# Finding the thickness of a film with (110) faces that gives AlN (zinc blende) a chosen mean nearest-neighbour distance

What thickness of a film with (110) faces brings the mean nearest-neighbour distance of AlN (zinc blende) to 1.8732 Å? We accept anything within 0.0020 Å and find it with PBE calculations in Quantum ESPRESSO 7.5. Keep in mind that runs are possible only at 4.7, 7.8, 10.9 and 14 Å, and at no other setting.

At 7.8 Å, our first calculation comes out at 1.8531 Å. That is too low, and from one run we can't tell which way to go. So we try 10.9 Å as well, which gives 1.8662 Å. The direction was right, the step was too small. So we continue to 14 Å and get 1.8744 Å. This is close enough to 1.8732 Å, and we can stop after three runs.